Using UPET with PET-MAD-S 1.6+D3(BJ), we search for the strain along [001] under uniaxial stress at which GaInN2 (Pmc2_1) reaches a volume per atom of 13.12 Å³, within 0.01 Å³. Calculations are available only at the following settings: -1.5, -1, -0.5 and 0 %.

The search begins at -1 %, where the result is 13.15 Å³. The value so far is too high. Since stretching a crystal usually gives it more volume, the next setting should lie on the side this indicates, so we try -1.5 %. It gives 13.12 Å³. This lies close enough to the target, and we stop here.